### On the maximum zone-centre phonon frequency without LO shift of crystals of four elements and the choice of a crystal with a set value

Among 13 crystals of four elements, a crystal with a maximum zone-centre phonon frequency without LO shift of 518 cm⁻¹, within 20 cm⁻¹, was sought by calculating the maximum zone-centre phonon frequency without LO shift of one candidate after another with PET-OMat-S in UPET.

Values of the volume per atom from earlier calculations are available for all candidates and are given in the table.

```
candidate   structure  volume per atom (Å³)
Sc2CrFeO6          R3                 11.12
Ca3Ag3BiP2        P-6                 22.51
Ti2TaAl2W3         C2                 16.19
Cd6Te3Se2S       P3m1                 32.38
Sc2GeTe3Se       Imm2                 28.21
Sc2AlBiO6          R3                 12.22
MnCdPI           P3m1                 24.07
ZrNb2GeO8        Pmm2                 11.24
Hf2Nb2AlN5     I4/mmm                 10.91
BAsPN            P3m1                 14.29
TaCuBr2F         Pmmm                 23.17
CrFeBP         Pmn2_1                  9.77
Fe7CoNi5Pt       P4mm                 11.45
```

The choice was guided by earlier results for crystals of four elements, in which a larger volume per atom usually accompanied a lower maximum zone-centre phonon frequency without LO shift.

The search begins with Fe7CoNi5Pt, which gives 279 cm⁻¹. Too low a value calls for a smaller volume per atom, so CrFeBP, with 9.77 Å³, follows and gives 522 cm⁻¹. This crystal is therefore the one that was sought, and the search ended there.